**Locating a wanted minimum direct gap among crystals of space group Cm**

One candidate at a time, TPSS calculations in VASP give the minimum direct gap of 11 crystals of space group Cm, with the aim of reaching 4.473 eV within 0.100 eV. Each candidate's mean atomic mass is known beforehand and is shown in the following table.

```
candidate   mean atomic mass (u)
ScIn3O6                    48.54
AlIn3N4                    53.43
ScGa3O6                    35.01
Al5As4P                    46.56
Ga5As4P                    67.93
Ga3InO6                    42.00
AlIn5As4P2                 80.23
Y2GaN3                     48.26
AlIn2As2P                  72.91
ScAl3O6                    22.19
Sc3InO6                    34.57
```

Since earlier results for crystals of space group Cm show that those with a higher mean atomic mass mostly have a smaller minimum direct gap, the mean atomic mass of each candidate offered a guide to where its minimum direct gap would lie. Starting with AlIn3N4, the calculation gives 0.237 eV. With the value too low, a candidate with a lower mean atomic mass follows. ScAl3O6, whose mean atomic mass is 22.19 u, gives 4.500 eV. With this, the search has found the crystal it was looking for after two runs.